So, for NiPt7Si6Ge2 (Pm): which strain along [100] under uniaxial stress brings its transverse strain to −0.386 %, to within 0.070 %? We'll work it out with SevenNet-0, using SevenNet 0.13.0. Keep in mind that the choices are -1.6, -0.8, +0.8 and +1.6 %. We can't do a run at any other setting.

Starting at −0.8 %, we get 0.357 %.

So far the result is too high. The physics helps here: a crystal that is stretched in one direction usually shrinks across it. Following that, we pick +1.6 %, which comes out at −0.737 %.

From a straight line through the last two runs, the target should be around +0.83 %. We run at +0.8 %, the nearest available setting, and get −0.377 %.

This is close enough to −0.386 %, within the tolerance, so the search is done after three runs.